# Identifying a crystal with a set band gap among crystals of space group P3m1 that contain phosphorus

We seek, among 8 crystals of space group P3m1 that contain phosphorus, a crystal whose band gap equals 1.6 eV to within 0.1 eV. Each candidate is computed in turn with PBEsol in FLEUR. Geometry relaxation had been carried out with PBE before these calculations. The table below lists the known mean atomic mass of every candidate.

```
candidate  mean atomic mass (u)
In2AsP                       84
Ga2AsP                       61
AlIn2P3                      58
AlGaSbP                      62
Al2AsP                       40
TaNbMo2P4                    74
Ga3SbAsP                     73
Al3As2P                      44
```

Earlier results for crystals of space group P3m1 that contain phosphorus indicate that those with a higher mean atomic mass mostly have a smaller band gap, which is used to guide the search.

1. Starting with AlGaSbP yields 0.0 eV.
2. Since the value is too low, Al2AsP is tried next, having a lower mean atomic mass of 40 u. It yields 1.6 eV.

Matching the target of 1.6 eV, this crystal is the one sought, found after two runs.